Exercise: at which strain along [010] under uniaxial stress does the volume per atom of BaCSNCl (P2_1/m) reach 23.26 Å³, within 0.01 Å³? We answer this with PET-OMat-S+D3(BJ) calculations in UPET. Consider only -1.5, 0, +1.5 and +3 %, since runs at any other setting are not possible here.

The first run, at 0 %, gives 23.19 Å³.
The current result is too low. It is known that stretching a crystal usually gives it more volume. The search therefore moves to +1.5 %, which gives 23.26 Å³.
The result is within the tolerance of the target value, so no further run is needed. The search took two runs.